Calculations with PET-MAD-S 1.6 in UPET are used to search 12 crystals of space group P2_1/m that contain tin for a mean nearest-neighbour distance of 2.755 Å, within 0.040 Å. One candidate is calculated at a time. The table below lists the known mean atomic mass for each candidate.

```
candidate,mean atomic mass (u)
TiSnO3,42.91
CdAg2Sn,111.72
Ge2SnN4,45.71
SiSn2Pb,118.18
CuAg2Sn,99.50
Hf2SiSn,125.94
GeSn2N4,52.30
In2CuSn,102.97
Si2GeSn,61.88
SiGeSnN4,39.35
CuPd2Sn,98.77
CuAu2Sn,144.05
```

Previous results for crystals of space group P2_1/m that contain tin suggest that a higher mean atomic mass is mostly accompanied by a larger mean nearest-neighbour distance. The next candidate is chosen on this basis.

Starting with CuPd2Sn, the calculation yields a mean nearest-neighbour distance of 2.641 Å. Since the result falls short of the target, the next candidate should have a higher mean atomic mass. This is CdAg2Sn (111.72 u), which gives 2.936 Å. From a straight line through the previous two results, the target should lie at a mean atomic mass of about 103.77 u. The nearest remaining crystal, In2CuSn at 102.97 u, gives 2.748 Å. This crystal matches the target of 2.755 Å within the tolerance. The search ends after three runs.